Which of 9 crystals of two elements has a mean nearest-neighbour distance of 2.495 Å, within 0.050 Å? The mean nearest-neighbour distance was calculated for one candidate at a time with PBE in Quantum ESPRESSO. The known mean atomic masses of the candidates are as follows.

```
candidate	structure	mean atomic mass (u)
PdC	rock salt	59
LiPt3	Cu3Au type	148
AlN	P6_3/mmc	20
BeAl	WC type	18
Pt4Ru	I4/mmm	176
WO3	P6/mmm	58
Nb5Sb4	I4/m	106
CsCl	rock salt	84
NaHg2	P6/mmm	141
```

In earlier results for crystals of two elements, crystals with a higher mean atomic mass have mostly shown a larger mean nearest-neighbour distance. This observation is used to choose among the candidates.

The value obtained for AlN, the starting candidate, is 1.914 Å. As the result falls short of the target, the search moves to a higher mean atomic mass. The next candidate, CsCl (84 u), yields 3.534 Å. Linear estimate from the last two points: target at a mean atomic mass of about 43 u. Closest remaining candidate: WO3, at 58 u. Result: 1.918 Å. The last two results define a straight line. It reaches the target at a mean atomic mass of about 67 u. Among those left, PdC is closest, at 59 u, and gives 2.215 Å. With four runs completed, the search is closed without a result. The wanted crystal is expected to have a mean atomic mass somewhere between 59 u and 84 u, according to the results and the rule followed throughout, and no untried candidate meets this condition. The closest value was 2.215 Å, found for PdC.